The lattice thermal conductivity at 300 K of LiGeBO4 (I-4) is to be brought to 18.26 W/(m K), within 0.20 W/(m K). The required pressure is found by runs with PET-OMAD-S, done in UPET 0.3.1. No settings other than 0, 1.5, 3 and 6 GPa can be used for the runs.

At 6 GPa, a first value of 20.94 W/(m K) is obtained. Too high a value was returned by the first run. That run had been made at an extreme setting. For this reason the remaining candidates all lie on one side, and 3 GPa is taken next. The result is 19.54 W/(m K). A straight line through the last two results points to about 0.3 GPa. The closest available setting, 0 GPa, gives 16.95 W/(m K). A straight line through the last two runs reaches the target at about 1.5 GPa. The nearest available setting is 1.5 GPa. It gives 18.37 W/(m K). At 1.5 GPa, 18.37 W/(m K) is obtained. This meets the target of 18.26 W/(m K). In all, four runs were made.